The task is to find which of 10 crystals of space group P4/mmm has a density of 5.32 g/cm³, within 0.20 g/cm³. We shall calculate the density with PBEsol in VASP 6.6.1, taking one candidate after another.

The following table gives the mean atomic mass of each candidate. These values are already known.

```
candidate   mean atomic mass (u)
SrLaF5                        46
K4Mg3CuF12                    26
Al3Cu                         36
LiTiCl5                       33
TiAl5                         30
InSb                         118
SrZrO3                        45
Be                             9
HgPt                         198
O                             16
```

For crystals of space group P4/mmm, earlier results suggest that the density is mostly higher where the mean atomic mass is higher. This is our guide in choosing the next candidate.

The first candidate is HgPt. Its density comes out as 19.02 g/cm³. We are above the target, so we go to Al3Cu, whose mean atomic mass is lower at 36 u. This gives 4.08 g/cm³. A straight line through the last two results puts the target at a mean atomic mass of about 49 u. Of the crystals left, SrLaF5 comes nearest, with 46 u, and it gives 5.64 g/cm³. Too high. Following the rule of thumb, we move to a lower mean atomic mass and try SrZrO3 (45 u), which gives 5.28 g/cm³. That is close enough to the target of 5.32 g/cm³, so the search ends with this crystal.